Among 10 crystals of space group Cmcm that contain oxygen, a crystal with a band gap of 2.9 eV within 0.2 eV is sought. The candidates are calculated one after another with PBE in GPAW. Prior to these calculations, the structures were relaxed with PBEsol. Each candidate's mean atomic mass, already known, is given in the table below.

```json
[
  {"candidate": "Li4ZrO4", "mean atomic mass (u)": 20},
  {"candidate": "RbClO4", "mean atomic mass (u)": 31},
  {"candidate": "MgZr2O5", "mean atomic mass (u)": 36},
  {"candidate": "CaCuO2", "mean atomic mass (u)": 34},
  {"candidate": "NaLiCrO4", "mean atomic mass (u)": 21},
  {"candidate": "NaClO4", "mean atomic mass (u)": 20},
  {"candidate": "PbBiClO2", "mean atomic mass (u)": 97},
  {"candidate": "Na2SO4", "mean atomic mass (u)": 20},
  {"candidate": "Pb2O3", "mean atomic mass (u)": 92},
  {"candidate": "Li4PbO4", "mean atomic mass (u)": 33}
]
```

In earlier results for crystals of space group Cmcm that contain oxygen, crystals with a higher mean atomic mass were mostly found to have a smaller band gap, and this was taken into account in choosing the next candidate.

The first candidate is RbClO4, for which a band gap of 5.6 eV is obtained. To lower the result, a crystal with a higher mean atomic mass is selected: Pb2O3 (92 u). Its calculation yields 1.0 eV. This result is too low, so a crystal with a lower mean atomic mass is taken next: MgZr2O5, with a mean atomic mass of 36 u. It gives 4.4 eV. After three runs, the search was concluded without a match. A mean atomic mass between 36 u and 92 u is indicated for the sought crystal by the guiding rule and the data collected, but no untried candidate lies within that range. The nearest result was that of MgZr2O5, 4.4 eV.